Which of these 8 crystals of four elements reaches a formation energy of -1.4936 eV/atom, within 0.0600 eV/atom? We find out by running PBE in VASP on one candidate after another. For reference, these are the mean nearest-neighbour distances of the candidates from earlier calculations.

```
candidate	structure	mean nearest-neighbour distance (Å)
La2Al4Cu3Ag3	Amm2	2.72
Ba3NiP2O	P4/mmm	2.52
TiNb3C2N2	P-6m2	2.19
VWPC	R3m	2.19
Si3GeSn4O16	Pmm2	1.85
Zr3Hf2MoN6	Cm	2.24
KSn2BiO6	Amm2	2.16
Ba2NaReO6	Fm-3m	2.15
```

The choice is guided by earlier results for crystals of four elements, in which those with a larger mean nearest-neighbour distance mostly have a higher formation energy.

The first candidate is VWPC, and its formation energy comes out as -0.3268 eV/atom.

That is too high, so next we take a crystal with a smaller mean nearest-neighbour distance: Si3GeSn4O16, whose mean nearest-neighbour distance is 1.85 Å. It gives -1.8915 eV/atom.

Too low, so we move to a larger mean nearest-neighbour distance and try Ba2NaReO6 (2.15 Å), which gives -2.2982 eV/atom.

The result for Ba2NaReO6 moved away from the target, against the rule of thumb, so the mean nearest-neighbour distance is not all that counts. We carry on with the search. Since the result is below the target, we pick KSn2BiO6, with a larger mean nearest-neighbour distance of 2.16 Å. Result: -1.5097 eV/atom.

So this is the crystal we wanted, and the search ends here.